# Search for the strain along [0001] under uniaxial stress at which CuI (wurtzite) reaches a set minimum direct gap

The question is at which strain along [0001] under uniaxial stress the minimum direct gap of CuI (wurtzite) reaches 2.51 eV, within 0.01 eV. I answer it with GLLB-SC calculations in GPAW. I took the crystal structures from a previous relaxation with PBE. The protocol allows runs at -0.8, 0, +0.8 and +1.6 % and at no other settings.

At 0 %, the first calculation yields 2.58 eV.

Too high so far. Since a single point does not tell me the direction, I run at +0.8 % as well and obtain 2.55 eV.

I estimate the target at about +1.87 % with a straight line through the previous two runs. Running at +1.6 %, the nearest setting, I obtain 2.51 eV.

This is close enough to 2.51 eV, so no further run is needed.

All runs described so far are summarized below in the order in which I carried them out.

\begin{tabular}{lr}
\hline
strain (\%) & minimum direct gap (eV) \\
\hline
0 & 2.58 \\
0.8 & 2.55 \\
1.6 & 2.51 \\
\hline
\end{tabular}